A target minimum direct gap for SiGeN2O (P2_1) and the biaxial strain in the (100) plane that yields it

This search concerns SiGeN2O (P2_1). We want its minimum direct gap to come to 5.63 eV, within 0.03 eV, by choosing the biaxial strain in the (100) plane. Each setting is calculated with PBE0@PBE in GPAW 26.7.0. The structures used here come from an earlier relaxation with PBE. The runs are limited to -2, -1, 0, +1 and +2 %.

We begin with 0 %. This gives 5.93 eV. We are above the target. With one run, the trend is unknown. The next run is at +1 % and gives 5.78 eV. Draw a straight line through the last two results. It meets the target near +2.0 %. The closest setting we can use is +2 %, which gives 5.62 eV. This result matches 5.63 eV within the tolerance. So the search is complete.

Here are all of these runs in one table. The first row is the earliest run.

| strain (%) | minimum direct gap (eV) |
|---|---|
| 0 | 5.93 |
| 1 | 5.78 |
| 2 | 5.62 |